Search over strain along [100] under uniaxial stress for a target density in Ta4VC5 (I4/mmm)

We looked for the strain along [100] under uniaxial stress at which Ta4VC5 (I4/mmm) has a density of 12.60 g/cm³, to within 0.01 g/cm³, using PBE in VASP. Runs were only possible at 0, +1, +2 and +3 %.

A first run was made at +1 % and gave 12.67 g/cm³. Because stretching a crystal usually lowers its density and the last result was too high, the next setting followed directly: +3 %. Its run gave 12.54 g/cm³. From a linear estimate through the last two runs, the target lay at about +2.1 %. We ran the nearest available setting, +2 %, and got 12.61 g/cm³. This was within the tolerance, so the search ended after three runs.

Below, the runs described so far are listed in the order they were carried out.

```
strain (%),density (g/cm³)
1,12.67
3,12.54
2,12.61
```